Which share of Mo replaced by Ta puts the volume per atom of MoN (WC type) at 10.7 Å³, within 0.1 Å³? Calculations with PBEsol in VASP settle it. Runs are only available at 0, 33.3, 66.7 and 100 %.

At 66.7 % the result is 10.4 Å³.

That is too low, and one run doesn't tell which way to go, so I tried 100 %: 10.7 Å³.

That is within the tolerance, so the search stops here.